A crystal with a wanted substitution energy among antimony-doped crystals

Suppose a substitution energy of 1.264 eV is required, within 0.200 eV. Which of 12 antimony-doped crystals provides it? We calculate candidates one at a time, using SevenNet 0.13.0 with SevenNet-l3i5.

From earlier calculations we already have the change in volume per atom for every candidate:

```
candidate	crystal structure	defect	change in volume (%)
ZnCdTe2	R3m	Sb-doped, cell of 28 atoms	2.43
CoNi3Si2	Pmc2_1	Sb-doped, cell of 24 atoms	3.85
CoSn2	I4/mcm	Sb-doped, cell of 24 atoms	0.20
PdSe2	Pa-3	Sb-doped, cell of 24 atoms	1.25
Ga5InN6	Cm	Sb-doped, cell of 36 atoms	6.60
CoNiSi4	Pmmn	Sb-doped, cell of 24 atoms	4.03
Si4GeC3	P-43m	Sb-doped, cell of 32 atoms	8.12
ZrHfSi2O8	I-4m2	Sb-doped, cell of 36 atoms	3.06
SnGeSiC	P3m1	Sb-doped, cell of 36 atoms	0.37
Sr2TiSnO6	I4/m	Sb-doped, cell of 40 atoms	0.26
PbS	rock salt	Sb-doped, cell of 32 atoms	0.80
Cd2Hg2Te3Se	R3m	Sb-doped, cell of 32 atoms	0.63
```

Here we rely on earlier results for antimony-doped crystals, in which a larger change in volume per atom mostly goes together with a higher substitution energy.

1. For Sb-doped Cd2Hg2Te3Se, the first candidate, the result is 0.762 eV.
2. As the value falls short of the target, the next candidate should have a larger change in volume per atom. This is Sb-doped PbS, at 0.80 %, which gives 0.909 eV.
3. Too low, then. Next is Sb-doped PdSe2, whose change in volume per atom of 1.25 % is larger, and it yields −0.328 eV.
4. Contrary to expectation, Sb-doped PdSe2 takes us further from the target, a sign that change in volume per atom is not all that counts. We continue searching. To bring the value up, the next candidate has a larger change in volume per atom: Sb-doped ZrHfSi2O8 (3.06 %). It returns 6.423 eV.
5. From a linear estimate, the target corresponds to a change in volume per atom near 1.68 %. The closest remaining crystal is Sb-doped ZnCdTe2, at 2.43 %, and its result is 1.320 eV.

That result matches the target of 1.264 eV, and the search stops after five runs.